**Screening crystals of space group P4/mmm for a target formation energy**

The question is which of 12 crystals of space group P4/mmm has a formation energy of -1.3474 eV/atom, within 0.1000 eV/atom. I calculate the formation energy for one candidate at a time with PBE in VASP 6.6.1.

The table lists the known mean atomic mass of each candidate.

```
candidate   mean atomic mass (u)
Ni7Cu19Ag2                 65.50
NbAlRu2                    80.51
Cu2Hg2N                   108.46
WSeO2                      73.70
Cs4RbI3Br2                115.76
Sr2VInO6                   43.70
NaLaSbI                   102.64
Sr3Ti2NbO9                 39.70
Ba2SrHf3O9                 69.45
LiMg6AlO8                  19.23
Ni2AuSn                   108.27
Ba3Zr2TaO9                 61.29
```

I guide the choice by a trend seen in earlier results for crystals of space group P4/mmm: those with a higher mean atomic mass mostly have a higher formation energy.

I begin with Ni2AuSn and obtain a formation energy of -0.1023 eV/atom. Too high. The next candidate has a lower mean atomic mass: NbAlRu2 (80.51 u). The result is -0.5827 eV/atom. Drawing a straight line through the last two results gives a mean atomic mass of about 36.32 u for the target. Of those left, Sr3Ti2NbO9 is closest, at 39.70 u. The result is -3.0784 eV/atom. From a straight line through the previous two points, I expect the target at a mean atomic mass of roughly 68.01 u. I calculate Ba2SrHf3O9 (69.45 u), the nearest one left, and obtain -3.3790 eV/atom. With Ba2SrHf3O9, the value moved away from the target. This shows that the mean atomic mass is not the only thing that counts. I continue. Since the result falls short of the target, I choose WSeO2, with a higher mean atomic mass of 73.70 u. It yields -1.3756 eV/atom. The result is close enough to -1.3474 eV/atom, so this crystal is my answer.